This section searches 13 point defects in crystals that contain nitrogen for a crystal with a maximum gap near the Fermi level of 1.520 eV, to within 0.060 eV. Each candidate in turn is calculated in Quantum ESPRESSO with PBE.

Each candidate has a distance to the site's neighbours known from earlier calculations. These values appear in the following table.

```
candidate   crystal structure                      defect  mean distance to neighbours (Å)
Si2GeN4                    Pm                      25% Sb                             2.09
AlGa3In4N8                 Pm  Sn-doped, cell of 32 atoms                             2.12
Ga3InN4                 P-43m  Zn-doped, cell of 32 atoms                             2.03
ScAlN2                   P3m1                      25% Cd                             2.36
Y2Si3N4O3             P-42_1m  Ge-doped, cell of 48 atoms                             1.85
SrMg2N2                 P-3m1                      25% Sb                             2.64
Y2CBrN3                  Cmmm                     16.7% O                             1.22
Zr3Sn3N8                 R-3m   C-doped, cell of 28 atoms                             2.23
Si3Ge3N8                 R-3m  Al-doped, cell of 28 atoms                             1.89
Al3InN4                  P3m1  Zn-doped, cell of 32 atoms                             2.02
Sc3In2N5                 C2/m  Zn-doped, cell of 30 atoms                             2.33
GaN                  wurtzite   S-doped, cell of 36 atoms                             2.30
YAl2N3                  P-3m1  Ti-doped, cell of 24 atoms                             2.14
```

In the search that follows, one guide is the trend seen earlier for point defects in crystals that contain nitrogen: where the distance to the site's neighbours is larger, the maximum gap near the Fermi level is mostly smaller.

A first calculation, for Ge-doped Y2Si3N4O3, yields a maximum gap near the Fermi level of 2.841 eV.

The result lies above the target. The next candidate therefore has a larger distance to the site's neighbours, namely ScAlN2 with 25% Cd at 2.36 Å, and gives 1.415 eV.

Fitting a straight line to the last two results gives about 2.32 Å as the distance to the site's neighbours for the target. With 2.33 Å, Zn-doped Sc3In2N5 is the nearest candidate left, and it comes out at 1.469 eV.

That matches the target of 1.520 eV within the tolerance, so this is the crystal that was looked for.